Here the question is which crystal among 15 crystals that contain sulfur reaches a minimum direct gap of 2.296 eV, within 0.080 eV. We calculate the minimum direct gap candidate by candidate with HSE06 in VASP. The crystal structures used here had been relaxed beforehand with r2SCAN.

The mean atomic mass of every candidate is known in advance and is given in the following table.

```
candidate           mean atomic mass (u)
CdHg2SeS2 (Cmc2_1)                 109.4
MgHg4S5 (I-4)                       98.7
Zn2BeSe2S (Imm2)                    55.0
Cu2SiS3 (Cmc2_1)                    41.9
CdS (wurtzite)                      72.2
Al2CS (I-42d)                       24.5
ZrSnS4 (P-4m2)                      56.4
Pd2TeSeS2 (Pc)                      80.6
AlCuSeS (P-4)                       50.4
Al2SeS2 (Imm2)                      39.4
Cd5Te4S (R3m)                      110.5
Zr3HfS8 (Cmmm)                      59.1
AlAuS2 (P6_3/mmc)                   72.0
ZnCd3S4 (I-42m)                     66.4
Mg2Zn2TeS3 (P3m1)                   50.4
```

For crystals that contain sulfur, earlier results suggest that a higher mean atomic mass mostly goes with a smaller minimum direct gap. This trend helps us decide which candidate to try next.

Our first choice is Cd5Te4S. Its minimum direct gap is 1.098 eV.

Since we are below the target, the next candidate should have a lower mean atomic mass. We choose CdS, whose mean atomic mass is 72.2 u, and get 2.216 eV.

With this result the search is over, because this crystal is the one being sought.